**The biaxial strain in the (0001) plane required for a target band gap in LaYCl6 (P-6)**

We sought the biaxial strain in the (0001) plane at which the band gap of LaYCl6 (P-6) reaches 3.881 eV within 0.006 eV, using PBEsol calculations in GPAW 26.7.0. Calculations are available only at the following settings: 0, +1, +2 and +3 %.

The first setting, 0 %, gives a value of 4.004 eV. Since the initial calculation was performed at the extreme setting and already exceeded the target, the search could continue in one direction only. The setting +2 % was examined next and yielded 3.921 eV.

A straight line through the last two runs reaches the target at about +3.0 %. The nearest available setting, +3 %, gives 3.881 eV. With the target of 3.881 eV reproduced within the tolerance, the search is complete.